# How to tune the gap between filled and empty levels of SiGeN2O (P2_1) through the share of N replaced by S

Our goal is a gap between filled and empty levels of 0.179 eV for SiGeN2O (P2_1), within 0.080 eV, and the setting we can change is the share of N replaced by S. We find it by running PBEsol calculations in Quantum ESPRESSO 7.5. It helps to know from the start that runs are possible only at 0, 8.33, 12.5 and 25 % and at no setting in between.

We begin at 25 %. This first run gives 0.000 eV. A value that is too low at an extreme setting narrows the search a good deal: only the settings on one side are left. Following this, we move on to 8.33 %. The calculation gives 0.499 eV. The target lies between the results at 8.33 % and 25 %, so the next run is at 12.5 %, which lies between them. It gives 0.198 eV. We have reached 0.179 eV within the tolerance, and the search ends here. To hit 0.179 eV exactly, we would need a setting of about 13.70 %, as an interpolation between the runs shows.

It helps to see all the runs side by side, so they are summarized below in the order in which they were done.

\begin{tabular}{lr}
\hline
share replaced (\%) & gap between filled and empty levels (eV) \\
\hline
25 & 0.000 \\
8.33 & 0.499 \\
12.5 & 0.198 \\
\hline
\end{tabular}